The search described below seeks the biaxial strain in the (001) plane at which Sr2MgCd3Bi2Sb2 (Cm) has a density of 6.458 g/cm³, within 0.010 g/cm³, with every run done with PBEsol in the unnamed code. Runs are available at -1.6, -0.8, 0, +0.8 and +1.6 % and at no other settings, which means the setting in question can only be one of these.

The initial run is made at -1.6 % and gives 6.642 g/cm³. It is known that stretching a crystal usually lowers its density. With the current value too high, this pointed the search toward 0 %, and the run there gave 6.531 g/cm³. From a straight line through the last two runs, the target should be reached at about +1.05 %. The next run is therefore made at +0.8 %, the nearest setting available, and gives 6.477 g/cm³. Since the step was in the right direction yet too small, the next setting, +1.6 %, lies further on. It gives 6.424 g/cm³. The search ended without a setting inside the tolerance. Between the neighbouring settings +0.8 % and +1.6 %, the results bracket 6.458 g/cm³, yet both miss it by too much. The closest is +0.8 % with 6.477 g/cm³, while linear interpolation places the target near +1.09 %.